**Which value of the strain along [001] under uniaxial stress brings Zr3HfCN3 (Amm2) to the wanted density**

My goal was a density of 8.70 g/cm³ for Zr3HfCN3 (Amm2), within 0.01 g/cm³, by adjusting the strain along [001] under uniaxial stress. I did the calculations in UPET at the PET-OMat-S level. Runs are possible only at -3.6, -2.4, -1.2 and 0 %.

I started at 0 % and got 8.57 g/cm³.

The value so far was too low. Since stretching a crystal usually lowers its density, I knew which side to go to, and the next run at −2.4 % gave 8.70 g/cm³. Close enough to the target, so I stopped here.